### Finding the strain along [11-20] under uniaxial stress that gives Sb2TeSe2 (R-3m) a target uniaxial stress

The question here is at which strain along [11-20] under uniaxial stress the uniaxial stress of Sb2TeSe2 (R-3m) reaches 0.600 GPa, within 0.070 GPa. We answer it with MACE-MPA-0+D3(BJ) calculations in MACE 0.3.16. Runs can be done at -2, -1, +1 and +2 %, but not at any setting in between or beyond.

A first calculation at +2 % yields 0.739 GPa. So far the value is too high. Since more stretching needs more tensile stress, the next setting to try is +1 %, which gives 0.377 GPa. The search ends without a match. The neighbouring settings +1 % and +2 % give results on either side of 0.600 GPa, and neither falls within the tolerance. Closest is +2 %, at 0.739 GPa. Drawing a straight line between them puts the target at roughly +1.6 %.